**Which pressure gives AlPt (P2_13) the wanted volume per atom?**

Here I looked for the pressure that gives AlPt (P2_13) a volume per atom of 14.60 Å³, allowing a deviation of 0.02 Å³. All runs used PW91 in Quantum ESPRESSO. One thing to be aware of is that the setting cannot be varied freely. Runs are possible at 0, 1.5, 3 and 6 GPa and at no other values.

At 1.5 GPa, the starting point, the result is 14.72 Å³.
The current result is too high, and pressure lowers the volume per atom. Putting those two together, the next setting to try was 3 GPa. It gave 14.61 Å³.
This result is within the tolerance, which ends the search.